We wish to determine the biaxial strain in the (0001) plane for which GaAlN2 (P3m1) has an in-plane stress of −6.38 GPa, allowing a tolerance of 1.00 GPa. Each trial is a calculation with PET-OMat-S, carried out in UPET. Calculations are available only at the following settings: -2, -1, +1 and +2 %.

The calculation at +1 %, our starting point, gives 4.11 GPa.

We know from physics that more stretching needs more tensile stress. With the present value too high, the appropriate next setting is −2 %, and the calculation there gives −9.36 GPa.

Drawing a straight line through the two most recent points, we expect the target at roughly −1.3 %. The closest setting we can use is −1 %. It gives −4.52 GPa.

No available setting meets the target of −6.38 GPa. It lies between the results for the neighbouring settings −2 % and −1 %, but both fall outside the tolerance. The nearest result is that for −1 %, namely −4.52 GPa, and linear interpolation places the target at about −1.4 %.